At what biaxial strain in the (001) plane does the mean nearest-neighbour distance of Ti2N (I4_1/amd) reach 2.0623 Å, within 0.0020 Å? Calculations with GFN1-xTB in tblite answer this. The choice of setting is limited to -2.4, -1.6, -0.8 and 0 %.

A first calculation at 0 % gives 2.0801 Å. Current value: too high. Because stretching a crystal usually moves its atoms apart, we move to -1.6 %. Result: 2.0469 Å. The linear estimate from the last two runs is about -0.86 %. We take -0.8 %, the nearest available, and obtain 2.0635 Å. Close enough to the target of 2.0623 Å. The search ends after three runs.